# Finding a crystal of the right ionisation energy among films with (110) faces that contain nitrogen

Which of the 12 films with (110) faces that contain nitrogen has an ionisation energy of 6.074 eV, within 0.200 eV? We calculate the ionisation energy of one candidate after another with HSE06@PBE in GPAW 26.7.0. All structures had been relaxed with PBE before the properties were calculated with a different method.

For reference, the table lists the band gap of each candidate, taken from earlier calculations.

| candidate | crystal structure | film | band gap (eV) |
|---|---|---|---|
| Ca3BN3(110) | P4/mmm | 10.1 Å | 1.775 |
| NbN(110) | I4_1md | 7.2 Å | 0.451 |
| LiNO2(110) | Imm2 | 13.9 Å | 4.019 |
| AlN(110) | zinc blende | 9.3 Å | 3.837 |
| Al2Ga2PN3(110) | Fmm2 | 9.5 Å | 1.701 |
| Ge2N2O(110) | Imm2 | 8.8 Å | 2.901 |
| GaInN2(110) | I-42d | 5.1 Å | 1.491 |
| LiPN2(110) | I-42d | 9.7 Å | 4.409 |
| LiSi2N3(110) | Cmc2_1 | 9.2 Å | 4.938 |
| NbNO(110) | I4_1md | 7.0 Å | 3.327 |
| MgHfN2(110) | I-42d | 6.9 Å | 2.226 |
| MgSiN2(110) | I-42d | 6.5 Å | 3.566 |

Among films with (110) faces that contain nitrogen, a larger band gap has mostly gone together with a higher ionisation energy in earlier results. This trend, which we apply only within films with (110) faces that contain nitrogen, guides our choice.

The search starts with Ge2N2O(110), for which the result is 7.722 eV. Since the result is above the target, we turn to a crystal with a smaller band gap, namely GaInN2(110) (1.491 eV). It gives 6.061 eV. This is the crystal we were looking for, so the search ends here after two runs.